For VCuCl2F (P2/m), we search for the pressure that gives a band gap of 3.02 eV, within 0.01 eV. Each run uses HSE06 in VASP. All structures come from a prior relaxation with r2SCAN. We pick the answer from 0, 1.5, 3, 4.5 and 6 GPa, because those are the only settings we can run.

At 0 GPa, the first calculation yields 2.94 eV. Our first run sits at an extreme setting, and its value comes out too low. Only settings on one side remain, so we try 1.5 GPa next, which gives 2.98 eV. A straight line through the last two runs reaches the target at about 3.0 GPa. The nearest available setting is 3 GPa, which gives 3.02 eV. This meets the target of 3.02 eV within the tolerance, which ends the search after three runs.